To find the pressure at which the c-axis Drude plasma energy of Ca2N (R-3m) comes to 1.112 eV (within 0.009 eV), I did a series of PBE calculations with SIESTA. Only 0, 1, 2 and 3 GPa are available as settings for these runs.

Starting at 0 GPa, the calculation gave 0.938 eV. After the first result came back too low at an end of the range, the search could only go one way. 2 GPa was next in line and returned 1.057 eV. The last two runs, joined by a straight line, point to roughly 2.9 GPa. I used 3 GPa, the closest available, and it gave 1.109 eV. Since that falls inside the tolerance, no further runs were needed. In total it took three runs.